The question is which biaxial strain in the (110) plane gives LiCl (rock salt) a minimum direct gap of 7.54 eV, allowing 0.03 eV. It is settled by HSE06@PBE calculations in GPAW. The geometries used here come from an earlier relaxation with r2SCAN. Runs exist for -3, -1.5, 0, +1.5 and +3 % only.

At 0 %, the starting point, the result is 7.76 eV.

Since one run cannot show the direction, a second is made at +1.5 % after this high value. It returns 7.56 eV.

The search is complete after two runs, since the result lies within the tolerance.